The aim is to find the pressure at which the band gap of Mg2Si (antifluorite) reaches 0.411 eV, within 0.004 eV. This is determined with SCAN calculations in GPAW. Runs are available at 0, 1.5, 3 and 4.5 GPa and at no intermediate or further settings.

The first calculation is done at 0 GPa and gives 0.440 eV. With the first run at the edge of the range giving too high a value, the search could only move in one direction. 1.5 GPa was therefore used next and gave 0.412 eV. Since this is close enough to 0.411 eV, the search is complete.